The task is to find which of 11 point defects in crystals that contain sulfur has a change in volume per atom of −0.62 %, within 0.07 %. The change in volume per atom is calculated one candidate at a time with PET-OMat-S+D3(BJ) in UPET.

Here is the distance to the site's neighbours of each candidate, taken from earlier calculations:

| candidate | crystal structure | defect | mean distance to neighbours (Å) |
|---|---|---|---|
| WMoTe2S2 | Cm | Al-doped, cell of 36 atoms | 2.6353 |
| ZnCd2SeS2 | Imm2 | P-doped, cell of 30 atoms | 2.3880 |
| MoSeS | P3m1 | 8.33% Br | 2.6002 |
| Hf3Se5S | P3m1 | As-doped, cell of 36 atoms | 2.6457 |
| TiSn2S6 | P-3m1 | V-doped, cell of 36 atoms | 2.4200 |
| In4Se3S | P3m1 | 8.33% Bi | 2.8689 |
| Ga4Se3S | P3m1 | P-doped, cell of 32 atoms | 2.3218 |
| WMo3TeS7 | P3m1 | Sc-doped, cell of 36 atoms | 2.6635 |
| CdS | P6_3mc | 4.17% B | 1.9834 |
| GaIn3Se2S2 | P3m1 | 8.33% Ge | 2.4026 |
| Sn5Se3S7 | P3m1 | 4.76% As | 2.7006 |

For point defects in crystals that contain sulfur, earlier results suggest a trend: the distance to the site's neighbours and the change in volume per atom tend to rise together, so those with a larger distance to the site's neighbours mostly have a larger change in volume per atom. This guides which one to pick. I started with In4Se3S with 8.33% Bi, which gives 1.91 %. Too high, so the next choice is a crystal whose distance to the site's neighbours is smaller. That is P-doped Ga4Se3S, at 2.3218 Å, and it comes out at −1.25 %. Drawing a straight line through the last two points, the target should lie near a distance to the site's neighbours of 2.4309 Å. The closest remaining candidate is V-doped TiSn2S6 at 2.4200 Å, which gives −0.39 %. A linear estimate from the last two runs gives a distance to the site's neighbours of roughly 2.3937 Å. The nearest crystal still available is P-doped ZnCd2SeS2 (2.3880 Å), with a result of −0.60 %. This crystal is the answer, since its result is within the tolerance of the target.